At which share of Sr replaced by Ba does the Debye temperature of Sr2BrN (R-3m) come to 204.88 K, to within 4.00 K? This question is addressed through PBEsol calculations carried out in VASP 6.6.1. Runs are possible at 0, 25, 50, 75 and 100 % and at no other settings.

The initial run was made at 25 % and produced 261.53 K. The result lies above the target. Since one run alone does not indicate the direction of change, a further calculation was performed at 50 %. It gave 239.85 K. On a straight-line estimate through the last two results, the target lies at about 90 %. The next run was therefore made at 100 %, the nearest possible setting, and gave 204.05 K. The result is within the tolerance, so no further runs are required.

The following table records each of these runs in the sequence in which it was performed.

| share replaced (%) | elastic Debye temperature (K) |
|---|---|
| 25 | 261.53 |
| 50 | 239.85 |
| 100 | 204.05 |